For Co4Ni5Cu3 (Pmm2), the pressure was sought at which the lattice parameter c equalled 10.5124 Å to within 0.0200 Å. All runs used r2SCAN in VASP 6.6.1. Runs were restricted to 0, 5, 10, 15 and 20 GPa.

At 0 GPa, the initial run yielded 10.6838 Å. It was known that pressure usually shortens the lattice parameters. As the current value was too high, the search moved to 10 GPa, which gave 10.5035 Å. The run at 10 GPa gave 10.5035 Å, which met the target of 10.5124 Å. In total, two runs were needed. Interpolation between the runs placed the exact value of 10.5124 Å at about 9.51 GPa.